## Finding the share of Sc replaced by Al that gives Sc3BiO6 (R3) its wanted mean nearest-neighbour distance

This search asks at which share of Sc replaced by Al Sc3BiO6 (R3) reaches a mean nearest-neighbour distance of 2.001 Å, within 0.008 Å. VASP with PBEsol supplies the values. Only the settings 0, 33.3, 66.7 and 100 % are available for a run, and the search stays within them.

Starting at 66.7 %, we find 1.955 Å. We need a second point, because the value is too low and one run does not show the way. At 100 % we get 1.926 Å. The last two runs, joined by a straight line, point to about 14 %. At 0 %, the nearest available setting, we find 2.092 Å. With the target between the results at 0 % and 66.7 %, the next setting is 33.3 %. It returns 2.004 Å. That is close enough to the target of 2.001 Å, and the search ends here. Between the runs, the value would equal 2.001 Å exactly at about 35.3 %.